The question here: at what biaxial strain in the (001) plane does the density of CsCdF3 (cubic perovskite) reach 5.555 g/cm³, within 0.010 g/cm³? We answer it with r2SCAN calculations in VASP. Only the settings -2, -1, 0, +1 and +2 % can actually be computed here.

At +2 %, the first result is 5.409 g/cm³.
We are too low at the moment. Recall that stretching a crystal usually lowers its density. Following that, we try 0 % next, which gives 5.555 g/cm³.
That is within the tolerance, so the search ends here after two runs.